A target quasiparticle mass enhancement among crystals that contain gallium

Among 10 crystals that contain gallium, we look for a quasiparticle mass enhancement of 1.675 within 0.070, computing each candidate with PBEsol+DMFT in w2dynamics. The crystal structures stem from an earlier relaxation with PBEsol. The calculations assume a paramagnet at 600 K. Earlier calculations give the maximum lasting d-shell moment for every candidate, as the following table shows.

| candidate | max. lasting moment of a d shell (μB) |
|---|---|
| GaCo4Ni3 (P4/mmm) | 0.9 |
| GaCo3Ge2 (P6/mmm) | 0.3 |
| Mn6AlGa (P4/mmm) | 1.6 |
| NbGaN2 (P3m1) | 0.1 |
| VGaCo2 (Heusler) | 0.6 |
| Ga6Mo (Fm-3m) | 0.3 |
| GaCo (CsCl type) | 0.2 |
| GaRu3Ge2 (P6/mmm) | 0.3 |
| Sc2GaCo (P4/mmm) | 0.5 |
| GaFe6Ge2 (P-62m) | 1.4 |

Among crystals that contain gallium, a larger maximum lasting d-shell moment mostly goes with a larger quasiparticle mass enhancement, according to earlier results. We use this to pick the next candidate.

Candidate one is NbGaN2, which yields 1.103. This is too low, so we take a crystal with a larger maximum lasting d-shell moment next: Sc2GaCo, whose maximum lasting d-shell moment is 0.5 μB. It gives 1.585. The last two results define a line that meets the target at a maximum lasting d-shell moment of roughly 0.6 μB. We choose VGaCo2, with 0.6 μB, and get 1.970. After three runs, we stop the search. Judging from the results and the rule that guides the search, the wanted crystal has a maximum lasting d-shell moment between 0.5 μB and 0.6 μB. No remaining candidate has a maximum lasting d-shell moment in this interval. Of the computed crystals, Sc2GaCo comes closest, with 1.585.